# Searching crystals that contain titanium for a wanted elastic constant C11

I want to find which of 11 crystals that contain titanium has an elastic constant C11 of 64 GPa, within 10 GPa. I calculate the elastic constant C11 for one candidate at a time with MACE-MPA-0 in MACE 0.3.16.

Here is the volume per atom of each candidate, as known from earlier work:

| candidate | structure | volume per atom (Å³) |
|---|---|---|
| Zr2TiSe6 | P-3m1 | 21.5 |
| K2TiSb2S6 | P-3 | 26.7 |
| MgTiN2 | I-42d | 12.8 |
| TiCdSO2 | P4/mmm | 14.9 |
| BaTiO3 | R3m | 13.5 |
| Ti4NiCu5 | P4/mmm | 14.0 |
| TiAlGa2O6 | R3 | 9.9 |
| ZrTi3TaN5 | I4mm | 10.5 |
| Ti5SiC6 | P31m | 11.8 |
| LuScTi2O6 | P-3m1 | 12.1 |
| Zr2TiNb2N5 | R-3m | 11.2 |

Previous results for crystals that contain titanium link a larger volume per atom with a lower elastic constant C11 in most cases, and I choose the next candidate with that in mind. Candidate 1 is LuScTi2O6. Result: 270 GPa. To bring the value down I chose Zr2TiSe6, whose volume per atom of 21.5 Å³ is larger. Its result is 203 GPa. That is too high, so next is a crystal with a larger volume per atom: K2TiSb2S6, at 26.7 Å³. It gives 67 GPa. Close enough to 64 GPa. This is the one.